# Mn6NiIrN2 (P4/mmm): adjusting pressure to reach a target lattice parameter c

At which pressure does the lattice parameter c of Mn6NiIrN2 (P4/mmm) reach 7.2793 Å, within 0.0040 Å? We answer this with LDA calculations in GPAW 26.7.0. The settings available for the runs are 0, 2.5, 5 and 10 GPa, and no others.

Run one is at 2.5 GPa. It gives 7.2900 Å.

The current value is too high. From physics, pressure usually shortens the lattice parameters. That points us to 5 GPa, and the run gives 7.2723 Å.

No setting meets the tolerance. The target 7.2793 Å falls between 2.5 GPa and 5 GPa, two neighbouring settings, and the closer of the two is 5 GPa at 7.2723 Å. Interpolating linearly between them gives about 4.0 GPa.